## Finding the biaxial strain in the (010) plane that gives Ba3ZrTi2O9 (Pmm2) a chosen minimum direct gap

This search asks which biaxial strain in the (010) plane gives Ba3ZrTi2O9 (Pmm2) a minimum direct gap of 3.038 eV, with a tolerance of 0.004 eV. The answer comes from a series of calculations with r2SCAN in VASP. Only 0, +1, +2 and +3 % are available as settings for the runs, and any answer must be chosen from among them.

A first run at +3 % gives us 3.059 eV. Since the first run sat at the edge of the available settings and its value was too high, all remaining candidates lie on one side. Of these, +1 % comes next, and it gives 3.012 eV. If we draw a straight line through the two most recent results, it meets the target near +2.1 %. We therefore run at +2 %, the closest available setting, and get 3.039 eV. This is close enough to 3.038 eV to count as a match, so no further runs are needed. In total we made three runs.